At which share of P replaced by As does the volume per atom of AlGa2P3 (Cc) come to 22.758 Å³, within a tolerance of 0.100 Å³? Calculations with PBEsol, carried out in VASP 6.6.1, are used to answer this. Runs were possible at 0, 16.7, 50, 83.3 and 100 % only, and the discussion below is confined to these settings.

The first calculation, at 50 %, gives 21.423 Å³. This value is below the target, and a single run does not reveal in which direction the setting should change. A second calculation is therefore made at 0 %, giving 20.211 Å³.

As the last step proved to be in the wrong direction, the search turns to 100 %, on the other side, where the value is 22.762 Å³. With this result, the target of 22.758 Å³ is met within the tolerance, and the search concludes after three runs. Interpolation between the calculated points indicates that exactly 22.758 Å³ would correspond to a setting of about 99.9 %.

All calculations discussed in this section are summarised below in chronological order.

| share replaced (%) | volume per atom (Å³) |
|---|---|
| 50 | 21.423 |
| 0 | 20.211 |
| 100 | 22.762 |